The task is to find which of 9 crystals that contain sulfur has a refractive index of 1.9, within 0.1. The refractive index is calculated for one candidate at a time, with PBEsol in Quantum ESPRESSO.

Earlier calculations give the minimum direct gap of each candidate. The table lists them.

| candidate | minimum direct gap (eV) |
|---|---|
| MgIn2S4 (spinel) | 1.731 |
| Zn3SeS2 (P6_3mc) | 1.563 |
| BeS (wurtzite) | 5.020 |
| SrS2 (I4/mcm) | 1.828 |
| HfSnS4 (I-4) | 1.660 |
| TaCu3S4 (P-43m) | 2.279 |
| LaCuSO (P4/nmm) | 1.562 |
| BaS (P6_3/mmc) | 2.476 |
| Na3BS3 (C2/c) | 2.607 |

The candidates are crystals that contain sulfur. For such crystals that contain sulfur, earlier results link a larger minimum direct gap with a lower refractive index in most cases. The choice relies on this link.

The first candidate is HfSnS4. Its refractive index comes out at 2.4. Too high. The next pick is Na3BS3, whose minimum direct gap is larger, at 2.607 eV. The result is 2.0. It matches the target of 1.9. The search stops after two runs.